YSb (rock salt): choosing the share of Sb replaced by P to obtain a given Drude plasma energy

We seek the share of Sb replaced by P at which YSb (rock salt) attains a Drude plasma energy of 2.764 eV, within 0.010 eV, using PBEsol calculations in VASP. Calculations are, however, available only at 0, 33.3, 66.7 and 100 %, so the answer must be drawn from these settings alone.

A first calculation at 100 % produces 2.509 eV.

66.7 % is taken next, because the first run, made at the outermost setting, returned a value that was too low and so left only one direction open. The value at 66.7 % is 2.631 eV.

Taking the last two results to lie on a straight line gives an estimate of about 30 %, and the run is made at the nearest available setting, 33.3 %. It gives 2.725 eV.

Continuing in the same direction to 0 %, one obtains 2.770 eV.

The target of 2.764 eV is thereby met to within the tolerance, and the search stops here.